## Finding the pressure at which AlIn2AsP2 (P3m1) has a given minimum direct gap

The task is to find the pressure at which AlIn2AsP2 (P3m1) has a minimum direct gap of 1.02 eV. A deviation of 0.01 eV is allowed. Each run is a calculation with PBE+D4, done in CP2K. A calculation is possible at 0, 0.5, 1 and 2 GPa, but at no other setting.

The first run is at 0 GPa. It gives 0.98 eV.

Step 2. The value from the first run is too low. That run used an end setting, so all remaining settings lie on one side of it. We take 0.5 GPa next. The result is 1.02 eV.

This value is close enough to the target of 1.02 eV. The search stops here.